At which pressure does the volume per atom of Li5NCl2 (R-3m) reach 10.8 Å³, give or take 0.1 Å³? Calculations with PET-MAD-S 1.6+D3(BJ) in UPET can answer that. Only 0, 3, 6 and 12 GPa are available as settings for the runs.

To begin with, a run at 3 GPa gives 12.3 Å³. The value so far is too high. Since pressure lowers the volume per atom, the next setting to try is 6 GPa, which gives 11.7 Å³.

A linear estimate from the last two runs points to about 10.5 GPa. The nearest setting we can use is 12 GPa, and it gives 10.7 Å³. This is close enough to the target of 10.8 Å³, and the search stops.